We want the density of LiLaMo2O8 (I-4) at 4.834 g/cm³, within 0.020 g/cm³, and need the pressure that gets us there. Method: PBE, program: SIESTA. The available settings are limited to 0, 2, 4 and 8 GPa, and the answer must be sought among these.

Run 1 at 0 GPa gives 4.704 g/cm³.

2 GPa is the next setting to try, since the current value is too low and pressure raises the density. It comes out at 4.839 g/cm³. This falls within the tolerance of the target, and the search ends after two runs.